Calculations with LDA in CP2K were run one candidate at a time to find which of 14 films that contain arsenic gives an electron affinity of 4.276 eV within 0.050 eV. Before these calculations, all structures were relaxed with PBE.

From earlier calculations, the band gap was available for every candidate:

| candidate | crystal structure | film | band gap (eV) |
|---|---|---|---|
| GaInAs2(11-20) | P3m1 | 8.4 Å | 1.05 |
| Al2Ga4Sb4AsP(010) | – | 9 Å, P at the surface | 0.60 |
| CdSiAs2(11-20) | R3m | 4.2 Å | 1.01 |
| Al3SbAsP(11-20) | P3m1 | 4.1 Å | 1.87 |
| Al2GaIn2As5(11-20) | R3m | 8.4 Å | 1.12 |
| In2AsP(110) | – | 8 Å, As at the surface | 0.96 |
| Ga6As5P(010) | Cm | 6.1 Å | 0.34 |
| Al4GaSb2As3(11-20) | R3m | 4.2 Å | 1.65 |
| In5Sb3As2(100) | I-4m2 | 6.9 Å | 0.21 |
| Al2Ga2AsP3(11-20) | R3m | 5.9 Å | 0.44 |
| Al5AsP4(11-20) | R3m | 3.9 Å | 2.19 |
| NaAlAsI(110) | Fmmm | 11.7 Å | 0.56 |
| Ga6Sb3AsP2(10-10) | P31m | 12.5 Å | 0.50 |
| Al2AsP(11-20) | R3m | 6.0 Å | 0.30 |

The choice was guided by earlier results for films that contain arsenic, among which a larger band gap mostly went with a smaller electron affinity. A first calculation for Al2Ga2AsP3(11-20) returned 5.169 eV. Too high. The next candidate, Al4GaSb2As3(11-20), had a larger band gap (1.65 eV) and gave 3.818 eV. The last two results, joined by a straight line, indicated a band gap of roughly 1.24 eV. The next candidate was Al2GaIn2As5(11-20) (1.12 eV), giving 4.083 eV. A straight-line estimate through the two latest results pointed to a band gap near 0.73 eV. Among the candidates left, Al2Ga4Sb4AsP(010) (0.60 eV) was closest. Its result was 4.247 eV. The target of 4.276 eV was met by Al2Ga4Sb4AsP(010), at 4.247 eV, after four runs.